This section looks for a crystal among 12 films with (11-20) faces whose electron affinity is 3.47 eV, within 0.05 eV. Candidates are calculated one after another with r2SCAN in VASP. For the crystal structures, a prior relaxation with PBEsol was used.

For each candidate, the band gap is already known from earlier calculations:

```
candidate            crystal structure                    film  band gap (eV)
CdO(11-20)                    wurtzite                   5.4 Å           1.18
Zn4TeS3(11-20)                    P3m1                   5.9 Å           2.56
Mg2SeS(11-20)                     R-3m                   3.8 Å           2.43
Al3In2As5(11-20)                   R3m                   8.3 Å           1.41
Si4GeC(11-20)                     P3m1                   3.6 Å           0.66
Zn2Cd2TeS3(11-20)                    –  8 Å, Te at the surface           2.67
In2SbP(11-20)                     P3m1                   4.4 Å           1.83
Ga2In2SbAsN2(11-20)                  –  7 Å, Sb at the surface           0.23
Al2In3Sb4As(11-20)                 R3m                   4.4 Å           1.56
Al5Ga3In2N10(11-20)                  –  8 Å, In at the surface           1.72
Al5AsP2N2(11-20)                   R3m                   3.6 Å           2.16
Ga2In2SbAs3(11-20)                 R3m                   8.5 Å           1.26
```

Earlier results for films with (11-20) faces show that those with a larger band gap mostly have a smaller electron affinity. This guides the choice of candidates.

1. Starting with CdO(11-20), the calculation gives 4.77 eV.
2. That is too high, so a crystal with a larger band gap comes next: Zn2Cd2TeS3(11-20), with 2.67 eV. It gives 3.42 eV.

This crystal is the one that was looked for, found after two runs.